We sought the biaxial strain in the (0001) plane at which the in-plane stress of RuRe (P3m1) reaches 17.4 GPa, within 2.0 GPa, using PET-OMat-S calculations in UPET 0.3.1. No setting other than -3, -1.5, +1.5 and +3 % is accessible to the calculations.

The first run, at -1.5 %, gave -9.5 GPa. So far the result is too low. It is known that more stretching needs more tensile stress. The search therefore moves to +1.5 %. There the value is 8.8 GPa. A straight line through the last two runs reaches the target at about +2.9 %. The nearest available setting is +3 %, which gave 16.2 GPa. This lies within the tolerance of the target value. No further runs are needed.